The aim is to find the share of Ba replaced by Sr at which the mean nearest-neighbour distance of BaTe (rock salt) reaches 3.30 Å, within 0.01 Å. Calculations with PBEsol in the unnamed code answer this. The search is restricted to 0, 25, 50, 75 and 100 %, since runs are possible at these settings alone.

The search begins at 75 %, which gives 3.35 Å.

Since the value is too high and one run gives no direction, the next run is at 100 %. It yields 3.30 Å.

This value is within the tolerance. The search ends after two runs.